Here we search for the strain along [0001] under uniaxial stress that brings the band gap of Li4TaNb2BiO12 (R3) to 2.68 eV within 0.02 eV, using r2SCAN+D3(BJ) in the unnamed plane-wave code. Keep in mind that runs are possible only at -3, -1.5, 0, +1.5 and +3 %.

The starting run at 0 % comes out at 2.52 eV.

The value is below the target, but one run does not show the direction. So we try -3 %, which gives 2.69 eV. This matches the target of 2.68 eV within the tolerance, so the search stops after two runs.